### Finding the share of Ti replaced by Pd that gives TiO2 (I4_1/amd) a chosen distance to the site's neighbours

We want the distance to the site's neighbours of TiO2 (I4_1/amd) at 1.953 Å, within 0.005 Å. Calculations with HSE06 in the unnamed code tell us which share of Ti replaced by Pd achieves this. Runs are available at 0, 5.56, 10 and 25 % and at no other setting, so the answer must be one of these.

We begin at 25 %, which gives 1.971 Å. Our first choice is the setting at one end of the range, and the result is too high. Only one side is left to search. We continue with 10 %, which gives 1.968 Å. The value approaches the target but does not reach it. At 5.56 %, further along, we get 1.967 Å. The last step goes the right way but not far enough, so we move on to 0 %. It gives 1.943 Å. No available setting meets the tolerance. The target of 1.953 Å falls between 0 % and 5.56 %, of which 0 % comes closer with 1.943 Å. Interpolating linearly between them, we expect the target at roughly 2.3 %.